GaInP2 (R3m): control of the band gap by variation of the pressure

The aim is to identify the pressure for which the band gap of GaInP2 (R3m) equals 1.930 eV to within 0.010 eV. This is addressed by calculations with VASP 6.6.1 at the mBJ level. The crystal structures were relaxed beforehand with PBEsol. The settings accessible to the calculations are restricted to 0, 1.5, 3 and 4.5 GPa.

At 0 GPa, a value of 1.695 eV is obtained. With the first run placed at the extreme setting and its value too low, all remaining candidates lay on one side. Of these, 3 GPa was calculated next and yielded 1.857 eV. A straight line through the last two results reaches the target at about 4.4 GPa. The nearest available setting, 4.5 GPa, gives 1.926 eV. This is within the tolerance of the target, 1.930 eV, and the search was ended after three runs.